At which strain along [0001] under uniaxial stress does the Fermi velocity of CoPtO2 (R-3m) come to 5.3 ×10⁵ m/s, within 0.1 ×10⁵ m/s? This is answered with calculations in the unnamed plane-wave code, using PBEsol. Calculations are available only at 0, +0.75, +1.5 and +2.25 %.

The first setting tried is +1.5 %. The calculation gives 5.6 ×10⁵ m/s.

This value is too high. One run does not show which way to go. A second run is therefore made at +2.25 %. It gives 5.3 ×10⁵ m/s. This meets the target. At +2.25 %, the value is 5.3 ×10⁵ m/s.